Search among crystals that contain selenium for a target band gap

It is to be determined which of 13 crystals that contain selenium reaches a band gap of 1.131 eV, with a tolerance of 0.080 eV. The calculations are run one candidate at a time in GPAW, with HSE06@PBE. Prior to these calculations, the structures were relaxed with PBE. Already available for all candidates is the mean atomic mass, as listed below.

```
candidate          mean atomic mass (u)
Sr3Se2S (P-6m2)                   75.48
Cd3Te2Se (Imm2)                  111.90
Sn4Se5S3 (Cm)                     80.49
SeO3 (Pnma)                       31.74
Zn6Te2Se3S (P3m1)                 76.37
LiPSe2 (Cc)                       48.96
Ga4TeSeS2 (Pm)                    68.70
Na8TeSeO10 (P1)                   27.52
BeCdTeSe (P3m1)                   82.00
Pb2SeS (P4mm)                    131.36
Mg2Cd4SeS5 (P3m1)                 61.46
Cd8SeS7 (P3m1)                    75.17
Zn2CdSe3 (P3m1)                   80.01
```

Earlier results for crystals that contain selenium show that those with a higher mean atomic mass mostly have a smaller band gap. This was used to guide the choice of candidates.

1. For LiPSe2, the first candidate, a band gap of 1.462 eV is calculated.
2. Too high a value is found, so the search moves to a higher mean atomic mass. For Mg2Cd4SeS5, with 61.46 u, 2.342 eV is obtained.
3. The rule of thumb is not followed by Mg2Cd4SeS5, whose result lies further from the target. Other factors than the mean atomic mass must play a part, and the search is continued. Since the value is too high, a higher mean atomic mass is looked for. Cd3Te2Se (111.90 u) is chosen and gives 1.161 eV.

Since the result lies within the tolerance of the target, the search among the crystals is ended here, after three runs.